Calculations with PET-OMat-S in UPET are used to determine the biaxial strain in the (100) plane at which the density of Ti2Mo2CN (Imm2) equals 6.972 g/cm³, within a tolerance of 0.020 g/cm³. Each run must use one of the following settings: -1.6, -0.8, 0, +0.8 and +1.6 %.

Starting at −0.8 %, the value comes out as 6.940 g/cm³.

Because the current value is too low and stretching a crystal usually lowers its density, the setting is moved accordingly. The run at −1.6 % gives 7.018 g/cm³. Although the target of 6.972 g/cm³ lies between the results for −1.6 % and −0.8 %, which are adjacent among the available settings, neither is close enough. Setting −0.8 % comes closest, with 6.940 g/cm³. Interpolating linearly, the target would be reached at about −1.13 %.